We searched for the pressure that brought the density of TiO2 (C2/m) to 3.74 g/cm³, within 0.01 g/cm³, using PBE calculations performed with VASP 6.6.1. The grid of settings comprised 0, 2, 4 and 6 GPa only.

At 0 GPa, the initial calculation yielded 3.62 g/cm³. The value obtained so far was too low. Since pressure raises the density, the next run used 4 GPa, which gave 3.70 g/cm³. The straight line through the previous two runs crossed the target at about 6.0 GPa. At 6 GPa, the setting nearest to this, the value was 3.74 g/cm³. With this result inside the tolerance, the search ended.